# Using the biaxial strain in the (0001) plane to reach a target lattice thermal conductivity at 300 K for LiNbO2 (P6_3/mmc)

Suppose we need the lattice thermal conductivity at 300 K of LiNbO2 (P6_3/mmc) to be 25.40 W/(m K), to within 0.60 W/(m K). At which biaxial strain in the (0001) plane does that happen? Calculations with PBEsol in Quantum ESPRESSO 7.5 can tell us. Before you choose, check which settings are available. The calculations exist only for -1.5, -0.75, 0 and +0.75 %.

Our first try is at 0 %, and it gives 21.46 W/(m K). This value is below the target, and one point alone does not show the direction to move. A second run at -1.5 % gives 30.01 W/(m K). Using a straight line through the two latest results, the estimate is about -0.69 %. The closest setting we can use is -0.75 %, and it yields 25.51 W/(m K). We are now within the tolerance, which ends the search after three runs.